At which biaxial strain in the (0001) plane does the mean nearest-neighbour distance of Mn6PtIr (P-6m2) reach 2.4427 Å, to within 0.0007 Å? Calculations with PBE in the unnamed plane-wave code are used to find out. Only the settings 0, +0.5, +1 and +1.5 % are available for calculation.

The search starts at 0 %. The result there is 2.4335 Å. So far the result is too low. Given that stretching a crystal usually moves its atoms apart, the setting on the side indicated is +0.5 %, and it yields 2.4382 Å. The last two points, joined by a straight line, reach the target at about +0.98 %. The closest available setting, +1 %, gives 2.4427 Å. That is close enough to the target to count, and the search ends here.